# Screening the estimated Vickers hardness of crystals that contain gallium

The search covers 11 crystals that contain gallium, looking for an estimated Vickers hardness of 5.0 GPa with a tolerance of 0.3 GPa. Each candidate is calculated separately with LDA in SIESTA. Values of the formation energy, known from earlier calculations, are given for each candidate in the table below.

\begin{tabular}{lrr}
\hline
candidate & structure & formation energy (eV/atom) \\
\hline
Al2GaSb2As & P3m1 & -0.22 \\
GaN & wurtzite & -0.99 \\
Ga4SbP3 & Amm2 & -0.27 \\
Ga3As2P & I-4m2 & -0.35 \\
Ga2InSb3 & P3m1 & -0.09 \\
AlGaSbP & Pmm2 & -0.25 \\
GaInAs2 & P3m1 & -0.24 \\
GaInN2 & P-4m2 & -0.61 \\
GaAs & wurtzite & -0.32 \\
GaP & wurtzite & -0.39 \\
GaBP2 & P-4m2 & -0.23 \\
\hline
\end{tabular}

Within crystals that contain gallium, those with a higher formation energy have mostly shown a lower estimated Vickers hardness in earlier results, and the selection follows this rule. Calculation starts with GaBP2, whose estimated Vickers hardness comes out at 13.2 GPa. The value is too high, which points to a higher formation energy. The next candidate, Ga2InSb3 at -0.09 eV/atom, gives 3.9 GPa. The value is too low, which points to a lower formation energy. The next candidate, Al2GaSb2As at -0.22 eV/atom, gives 5.2 GPa. With this result the crystal sought is found, and no further candidates are examined.